What pressure puts the band gap of Y2GaInO6 (P-6m2) at 2.55 eV? Within 0.01 eV is good enough. We try settings one by one with PBEsol in the unnamed code. Runs are possible at 0, 2, 4 and 8 GPa. That's the full list.

The first run is at 0 GPa, and it gives 2.30 eV.

Too low at the extreme setting. So we can drop that end and look only the other way. 4 GPa is next. The result is 2.43 eV.

A linear estimate from the last two runs says about 7.7 GPa. Closest available is 8 GPa. It gives 2.55 eV.

That is within the tolerance. We stop here.

The table below lists every run so far, in order.

```
pressure (GPa),band gap (eV)
0,2.30
4,2.43
8,2.55
```